The task is to find which of 14 crystals that contain nitrogen has a minimum direct gap of 1.427 eV, within 0.080 eV. We calculate the minimum direct gap for one candidate at a time with TPSS in VASP 6.6.1. The crystal structures had been relaxed with PBE before these calculations.

Before starting, here is the mean atomic mass of every candidate, taken as known.

| candidate | structure | mean atomic mass (u) |
|---|---|---|
| ScAlIn2N4 | P4mm | 45 |
| YGa2B3N6 | P3m1 | 29 |
| Ge3N4 | I-43d | 39 |
| Mg4ZrN4 | P-43m | 27 |
| Al3InB2N6 | P3m1 | 25 |
| MgSiN2 | I-42d | 20 |
| Hf2GeN4 | Pm | 69 |
| Ba3BiN | P6_3/mmc | 127 |
| Cs2CdFeGe6N6 | Fm-3m | 60 |
| NbN | I4_1md | 53 |
| ScGa2B3N6 | P3m1 | 25 |
| Zr3Si3N8 | R3 | 34 |
| Mg3Al2N4 | C2/c | 20 |
| AlGaIn2N4 | P3m1 | 48 |

We can use a trend from earlier results here. For crystals that contain nitrogen, those with a higher mean atomic mass mostly have a smaller minimum direct gap.

Our first candidate, Ba3BiN, gives a minimum direct gap of 0.756 eV. We are below the target. The next crystal, Hf2GeN4, has a lower mean atomic mass (69 u) and gives 1.383 eV. That matches the target within the tolerance, and the search ends with this crystal.